Using Quantum ESPRESSO with HSE06, we go through 9 crystals that contain hydrogen, one at a time, to find a band gap of 6.77 eV within 0.10 eV. All calculations start from structures relaxed earlier with PBE.

Below, each candidate is listed with its mean atomic mass, which we already know.

```
candidate        mean atomic mass (u)
NaH (rock salt)                  12.0
YH3 (ReO3 type)                  23.0
KBH4 (F-43m)                      9.0
H4NF (P6_3mc)                     6.2
SrH2 (fluorite)                  29.9
MgH2 (Pbcn)                       8.8
PH4F (P6_3mc)                     9.0
KH (rock salt)                   20.1
RbKH2 (P4/mmm)                   31.6
```

For crystals that contain hydrogen, earlier results suggest a simple guide: a higher mean atomic mass usually comes with a smaller band gap.

First up is YH3. Its band gap is 3.72 eV.

With the result below the target, the next choice is MgH2, which has a lower mean atomic mass of 8.8 u. Its result is 4.77 eV.

The value falls short, so we look for a lower mean atomic mass. H4NF has 6.2 u and gives 7.77 eV.

After three runs, the search ends without a match. Judging by the results so far and the rule that guided the search, the crystal we want should have a mean atomic mass between 6.2 u and 8.8 u, but none of the untried candidates falls in that range. The closest result came from H4NF, at 7.77 eV.